### Target minimum direct gap of SiGe (P3m1): scan over biaxial strain in the (0001) plane

The aim was to find the biaxial strain in the (0001) plane at which the minimum direct gap of SiGe (P3m1) reached 0.847 eV, within 0.030 eV. This was answered with mBJ calculations in VASP. Before these calculations, the structures had been relaxed with PBEsol. The set of settings was fixed in advance at 0, +1, +2 and +3 %, so runs could be made at these values only.

The run at 0 % came first and gave 1.151 eV.

After the first run at an extreme setting gave a value that was too high, the search was limited to settings on one side. The result for +1 % was 0.998 eV.

A straight line through the last two runs reached the target at about +2.0 %. The nearest setting available, +2 %, gave 0.845 eV.

This was close enough to 0.847 eV, and the search was closed after three runs.